Among crystals of space group Imm2, a crystal with the right maximum zone-centre phonon frequency without LO shift

This search aims to find which of 12 crystals of space group Imm2 reaches a maximum zone-centre phonon frequency without LO shift of 176.0 cm⁻¹, to within 10.0 cm⁻¹. The calculations use PET-MAD-S 1.6 in UPET 0.3.1, one crystal after another. For every candidate, the mean atomic mass is known in advance and given in the following table.

```
candidate    mean atomic mass (u)
TaNbBi2                     173.0
Al3AsP2                      36.3
In2GeTe2S2                   88.8
Au2SnTe3                    149.2
CuAuSn2                     124.5
Mg3Se2S                      43.8
Al3SbAs2                     58.8
ScAlGaN3                     30.6
TaNbAs2                     105.9
Mg2Zn3Te4Se                  83.4
HfTiNbN3                     60.2
Cd4PbSe5                    105.2
```

Past results for crystals of space group Imm2 suggest that a higher mean atomic mass mostly comes with a lower maximum zone-centre phonon frequency without LO shift. The search leans on that tendency when picking candidates.

To start with, CuAuSn2 is calculated and gives 220.7 cm⁻¹. The value lies above the target. A higher mean atomic mass is needed, and Au2SnTe3, with 149.2 u, gives 171.0 cm⁻¹. This is within the tolerance of the target value, so this crystal is the answer.